Here the biaxial strain in the (001) plane serves as the setting to be tuned. The goal is a Fermi velocity of 9.92 ×10⁵ m/s for PdTe (rock salt), within 0.01 ×10⁵ m/s, as calculated with r2SCAN in VASP. The calculations are available only at the following settings: 0, +0.5, +1 and +1.5 %.

Starting at 0 %, the calculation returns 9.98 ×10⁵ m/s.

The first run was made at an extreme setting. Its result was too high. This left only the settings on one side as candidates. The next choice was +0.5 %, which gave 9.92 ×10⁵ m/s. This value is within the tolerance. The search ends after two runs.